Here we search 15 crystals of space group Cmmm for one with a quasiparticle mass enhancement of 1.26, accepting a deviation of 0.01. The calculations, made one candidate at a time, use PBEsol+DMFT in w2dynamics. All structures had been relaxed beforehand, using r2SCAN. The DMFT results are for the paramagnetic state at 600 K. Before we begin, it is helpful to see the maximum lasting d-shell moment of each candidate. The values in the table come from earlier calculations.

| candidate | max. lasting moment of a d shell (μB) |
|---|---|
| ZrNb3C4 | 0.06 |
| CoIr2Sn3 | 0.32 |
| TiTaMo4 | 0.09 |
| RuSiO4 | 0.90 |
| AlMo | 0.09 |
| Al3RhRu2 | 0.10 |
| NbW | 0.06 |
| Y3TiN4 | 0.09 |
| Ba3Ni | 0.02 |
| Zr3VC4 | 0.21 |
| HfMo2N | 0.11 |
| Ti4C3O | 0.07 |
| VIr | 0.29 |
| Pt3Rh | 0.26 |
| Mo2SiGe | 0.18 |

Among crystals of space group Cmmm, a larger maximum lasting d-shell moment has mostly gone together with a larger quasiparticle mass enhancement in earlier results. This helps us decide which candidate to try next.

To begin with, we calculate ZrNb3C4 and find a quasiparticle mass enhancement of 1.05. The result lies below the target. We therefore turn to Zr3VC4, which has a larger maximum lasting d-shell moment of 0.21 μB, and obtain 1.12. We are below the target, so we look for a larger maximum lasting d-shell moment. The choice falls on CoIr2Sn3, with 0.32 μB, which gives 1.27. This is the crystal we were looking for, and the search ends here after three runs.